In2Au (antifluorite): finding the pressure that gives the wanted minimum optical phonon frequency

To find the pressure at which the minimum optical phonon frequency of In2Au (antifluorite) comes to 123.55 cm⁻¹ (within 0.60 cm⁻¹), I ran PBEsol calculations in VASP 6.6.1. Keep in mind that calculations could only be done for 0, 1, 2, 3 and 4 GPa.

First try: 4 GPa, which gives 129.36 cm⁻¹.

With the first run at the end of the range already too high, the search could only move one way. Running 3 GPa gave 126.29 cm⁻¹.

Linearly, the last two runs point to about 2.1 GPa. I used 2 GPa, the nearest setting, and got 123.28 cm⁻¹.

Close enough: the result is within tolerance, and three runs were needed in total.